Which of 11 crystals that contain barium has a Young's modulus of 119 GPa, within 5 GPa? To find out, we calculate the Young's modulus with CHGNet 0.3.0 in the chgnet package, one candidate at a time. Before starting, it helps to look at the volume per atom of the candidates, which earlier calculations have already provided.

| candidate | structure | volume per atom (Å³) |
|---|---|---|
| BaSrHf2O6 | P4/mmm | 14.6 |
| BaTaO3 | cubic perovskite | 14.1 |
| Ba2TaFeO6 | P4/mmm | 13.9 |
| BaMoO3 | cubic perovskite | 14.3 |
| BaCd2Sb2 | P-3m1 | 33.7 |
| Ba2NbFeO6 | P4/mmm | 14.0 |
| Ba2TaRuO6 | Fm-3m | 13.9 |
| Ba2Fe2H2Se2O | I4/mmm | 19.4 |
| BaSnSO2 | P4/mmm | 18.6 |
| BaCaHf2O6 | Pmm2 | 14.5 |
| Ba2BiSbO6 | P4/mmm | 16.7 |

A useful guide here comes from earlier results for crystals that contain barium. In these, a larger volume per atom is mostly found together with a lower Young's modulus, and we chose candidates accordingly.

First we calculate Ba2Fe2H2Se2O, which gives 48 GPa.

That is too low. The next candidate should have a smaller volume per atom, so we choose Ba2TaRuO6, with 13.9 Å³, and obtain 116 GPa.

This crystal fulfils the target of 119 GPa. It is the one we were looking for, found after two runs.